Search for a target band gap among crystals of space group P3m1

Among 11 crystals of space group P3m1, one is sought whose band gap equals 6.222 eV within 0.070 eV. Each candidate is calculated in turn with PBEsol0 in the unnamed code. The crystal structures were relaxed beforehand with a different method, PBEsol.

Each candidate's mean atomic mass is known beforehand and appears in the following table.

| candidate | mean atomic mass (u) |
|---|---|
| In2AsP | 83.9 |
| Cd4Hg2SeS5 | 90.8 |
| Ga2AsP | 61.3 |
| ScInN2 | 46.9 |
| Al2AsP | 40.0 |
| ZnCdO2 | 52.4 |
| Cd2HgS3 | 86.9 |
| SiGe3O8 | 31.2 |
| Sc3Ga2InN6 | 39.4 |
| Sc3GaIn2N6 | 43.2 |
| Cd2HgSe3 | 110.4 |

For crystals of space group P3m1, earlier results show a general trend: where the mean atomic mass is higher, the band gap is mostly smaller. This trend guides the choice.

The first calculation is made for Sc3GaIn2N6 and yields 2.543 eV. Since the result is below the target, a crystal with a lower mean atomic mass is chosen next. This is SiGe3O8, whose mean atomic mass is 31.2 u, and its result is 6.177 eV. Since this result is within the tolerance of the target value, the search among the candidates is complete.